### Volume per atom of Lu2NbVO8 (C2) as a function of pressure

At which pressure does the volume per atom of Lu2NbVO8 (C2) come to 11.20 Å³, within a tolerance of 0.02 Å³? This is established through calculations with PBEsol using VASP. Calculations can be performed only at the following settings: 0, 1.5, 3 and 4.5 GPa.

The first run, at 0 GPa, gives 11.53 Å³.
The result so far is too high. The relation that pressure lowers the volume per atom determines the side on which the search continues, and the calculation at 1.5 GPa yields 11.41 Å³.
A linear estimate based on the last two results places the target near 4.1 GPa. The run is therefore made at 4.5 GPa, the closest available setting, and yields 11.20 Å³.
This value lies within the tolerance, and the search concludes.

For reference, the runs are tabulated below in the order of their execution.

```
pressure (GPa)  volume per atom (Å³)
0                              11.53
1.5                            11.41
4.5                            11.20
```